We determine the biaxial strain in the (001) plane for which the density of MnCoNi6 (P4/mmm) equals 8.802 g/cm³ within 0.010 g/cm³, and we do so by running PET-OMat-S calculations in UPET 0.3.1. We can only run the calculations at -1.6, -0.8, 0, +0.8 and +1.6 %.

The search starts at 0 %, where the result is 8.736 g/cm³.

So far the result is too low. We know that stretching a crystal usually lowers its density. This points to -1.6 %, which yields 8.866 g/cm³.

The last two runs suggest, by a straight line, that the target lies at about -0.81 %. We therefore run at -0.8 %, the closest available choice, and get 8.799 g/cm³.

The search stops here, with three runs in total, because this value matches 8.802 g/cm³ closely enough.

Here are all the runs described above, listed from first to last:

```
strain (%)  density (g/cm³)
0                     8.736
-1.6                  8.866
-0.8                  8.799
```